The search covers 10 crystals that contain antimony. Debye temperature is calculated successively with LDA in CP2K 2026.2 until a value within 7 K of 307 K is found.

Earlier calculations give the following mean nearest-neighbour distance for each candidate.

```
candidate            mean nearest-neighbour distance (Å)
Al4SbAsP2 (P-42m)                                  2.419
Al2GaInSb2As2 (Pm)                                 2.512
Ga5In3Sb8 (I-4m2)                                  2.665
Al2Ga2SbAs3 (Cmm2)                                 2.471
AlGaIn2Sb3As (Amm2)                                2.598
Al2GaSb2As (Cm)                                    2.509
ScSbTe2Se (R3m)                                    2.839
Al2InSbP2 (I-4m2)                                  2.452
Al4SbAs3 (Cm)                                      2.459
BSb (zinc blende)                                  2.246
```

Trend used for selection, valid for crystals that contain antimony: a larger mean nearest-neighbour distance usually goes with a lower Debye temperature, according to earlier results. Candidate 1: BSb, result 486 K. This is too high, so a crystal with a larger mean nearest-neighbour distance is next: AlGaIn2Sb3As, with 2.598 Å. It gives 243 K. A straight line through the last two results puts the target at a mean nearest-neighbour distance of about 2.505 Å. Of the candidates left, Al2GaSb2As comes nearest, at 2.509 Å, and it gives 309 K. This crystal is the one that was looked for.